### Adjusting biaxial strain in the (001) plane to reach a set mean nearest-neighbour distance for LiAg3O2 (Ibam)

Question: at which biaxial strain in the (001) plane does the mean nearest-neighbour distance of LiAg3O2 (Ibam) reach 2.0739 Å, within 0.0009 Å? Answered by calculations with PET-OMAD-S in UPET. Runs can be set up at 0, +0.75, +1.5 and +2.25 %. Intermediate settings are not possible.

Run 1, at 0 %, gives 2.0550 Å.

With the value too low, +1.5 % is taken next, since stretching a crystal usually moves its atoms apart. Obtained: 2.0671 Å.

The last two runs, joined by a straight line, put the target near +2.34 %. At +2.25 %, the nearest setting, the result is 2.0739 Å.

That meets the target 2.0739 Å within tolerance. Search stopped after three runs.